Target: a density of 9.858 g/cm³ (tolerance 0.020 g/cm³) for Hf2CuAuSi4 (P-4m2), adjusted through the biaxial strain in the (110) plane. Method: PBEsol, VASP. Within this data set, the setting takes the values -0.8, 0, +0.8 and +1.6 % only.

The initial calculation at 0 % yields 9.739 g/cm³.
Because stretching a crystal usually lowers its density and the present value is too low, setting -0.8 % was taken next. It gave 9.851 g/cm³.
This value lies within the tolerance of the target, and the search stops here.